A crystal with a formation energy of -0.486 eV/atom, within 0.030 eV/atom, was sought among 11 crystals of space group C222. The formation energy was calculated for one candidate after another with PBEsol in GPAW.

Listed below is the mean nearest-neighbour distance of each candidate, taken from earlier calculations.

```
candidate    mean nearest-neighbour distance (Å)
Zn3Te2S                                     2.45
CoCuSn8                                     2.67
Si2Ge3Sn                                    2.45
Ti2CO6                                      1.57
Ti2WGe6                                     2.63
Ta2WSi6                                     2.55
Al2B4PN5                                    1.70
Ga4CdNiBi4                                  2.70
Ga8AgPt                                     2.60
ScGe2Sb3Se8                                 2.74
AuPdSn4Sb4                                  2.82
```

Among crystals of space group C222, earlier results indicate that the formation energy is mostly higher where the mean nearest-neighbour distance is larger. This served as a guide in the search.

The first calculation was done for Ga4CdNiBi4 and gave a formation energy of 0.090 eV/atom. Too high a result was obtained, and the next candidate, Zn3Te2S, was picked for its smaller mean nearest-neighbour distance of 2.45 Å. Its result is -0.499 eV/atom. The target of -0.486 eV/atom is met within the tolerance, so this crystal is the one that was sought.